The pressure is varied until the minimum direct gap of Zn4SeS3 (P-43m), calculated with WC in FLEUR, lies within 0.02 eV of 2.17 eV. Before these calculations, all structures had been relaxed with PBEsol. The choice is limited to 0, 5, 10 and 15 GPa, since runs are possible only there.

The search starts at 0 GPa, which gives 1.76 eV. Too low at the end of the range: the first run leaves only one side to search. Running 10 GPa next gives 2.12 eV. Since the last step fell short, the search moves on to 15 GPa, which gives 2.17 eV. This meets the target: at 15 GPa the value is 2.17 eV, found after three runs.